The task is to find the pressure that brings the change in volume per atom of TaNbCo6 (P4/mmm) to -2.94 %, within 0.20 %. Each run is a PBE calculation in VASP. Only the settings 4, 8, 12 and 16 GPa are open to us.

First run: at 4 GPa, the result is -1.59 %. The search starts at the edge of the range of settings. That first value is already too high. So every remaining candidate lies on one side. Next comes 8 GPa. The result is -3.05 %.

The result is close enough to -2.94 %. The search is complete after two runs. Interpolation gives about 7.70 GPa as the setting for exactly -2.94 %.